# A search of crystals that contain lead for a given longitudinal speed of sound

Among 12 crystals that contain lead, one is to be found whose longitudinal speed of sound equals 6.09 km/s within a tolerance of 0.10 km/s. The candidates are calculated one after another, with MACE-MPA-0 in MACE.

The following table gives the known mean atomic mass of every candidate.

```
candidate     structure  mean atomic mass (u)
Be3PbO4           P-62c                    37
Mg4SiPbO8         F-43m                    33
SrHf2PbS6          Amm2                    84
CaAl2PbO6        P4/mmm                    40
AgPb3        Cu3Au type                   182
Ru3PbO8            C2/m                    53
KBaNbPbO6         F-43m                    57
CuPbO2           P4/mmm                    76
Pb6Te2Se3S         P3m1                   147
HfTaPb2O6         Fm-3m                    87
Ca2TiPbO6        P4/mmm                    43
Ba4Zr5PbO15      P4/mmm                    58
```

For crystals that contain lead, earlier results indicate that the longitudinal speed of sound is mostly lower where the mean atomic mass is higher. This trend is used in choosing the next candidate.

Ru3PbO8 is calculated first. The result is 5.82 km/s.

Since the result falls short of the target, the next candidate should have a lower mean atomic mass. CaAl2PbO6 is chosen (40 u), and 5.94 km/s is obtained.

The value lies below the target. A candidate with a lower mean atomic mass is therefore needed, and Be3PbO4, with 37 u, is calculated, giving 6.07 km/s.

This result is within the tolerance of the target, so the search among the crystals is complete.